### Finding the share of Sn replaced by Hf at which SiGeSn2O8 (I-4) reaches a given band gap

We seek the share of Sn replaced by Hf at which SiGeSn2O8 (I-4) has a band gap of 3.55 eV, to within 0.08 eV. The band gap is calculated with mBJ using VASP 6.6.1. Before the calculations, each structure was relaxed using PBEsol. Consider only 0, 25, 50, 75 and 100 %, since runs at any other setting are not possible here.

A first calculation at 75 % gives 4.87 eV. The first value lies above the target. A second run at 25 % is needed to find the direction, and it yields 3.79 eV. The value moved toward the target but did not reach it, so we continue to 0 %. The result is 3.37 eV. Result. Between 0 % and 25 % there is no further setting, and the target 3.55 eV lies between their results. Neither is within the tolerance. The best available choice is 0 %, which gives 3.37 eV. Interpolating linearly, the target corresponds to about 11 %.

The following table lists each run in turn, from first to last.

| share replaced (%) | band gap (eV) |
|---|---|
| 75 | 4.87 |
| 25 | 3.79 |
| 0 | 3.37 |